Dependence of the lattice parameter a of ZrTaW2S8 (Pmm2) on the share of S replaced by Se

This section determines the share of S replaced by Se that brings the lattice parameter a of ZrTaW2S8 (Pmm2) to 3.340 Å, to within 0.006 Å, using PBE+D3(BJ) as implemented in VASP 6.6.1. Calculations are available only at the settings 0, 12.5, 62.5, 75 and 100 %.

The first run, at 0 %, gives 3.265 Å. The result of the first run, made at an end of the range, is too low. Only settings on one side are left, and 12.5 % comes next, giving 3.276 Å. A linear estimate from the last two results places the target near 85 %. The closest setting that can be used is 75 %, and it yields 3.356 Å. A straight line fitted to the previous two runs crosses the target at about 62 %. The next calculation uses the closest available setting, 62.5 %, and yields 3.340 Å. The result falls within the tolerance, which ends the search after four runs.